The aim here is to find the pressure at which the lattice parameter b of TiGe2O6 (C222) reaches 9.54 Å within 0.01 Å, using rigid-ion Morse calculations in LAMMPS 22 Jul 2025. Runs are available at 0, 2.5, 5 and 7.5 GPa and at no other settings, which means the setting in question can only be one of these.

Starting at 0 GPa, the calculation gives 9.63 Å. It is known that pressure usually shortens the lattice parameters. With the current value too high, this pointed the search toward 5 GPa, and the run there gave 9.44 Å.

From a straight line through the last two runs, the target should be reached at about 2.4 GPa. The next run is therefore made at 2.5 GPa, the nearest setting available, and gives 9.54 Å. This lies within the tolerance, so the search ends here after three runs.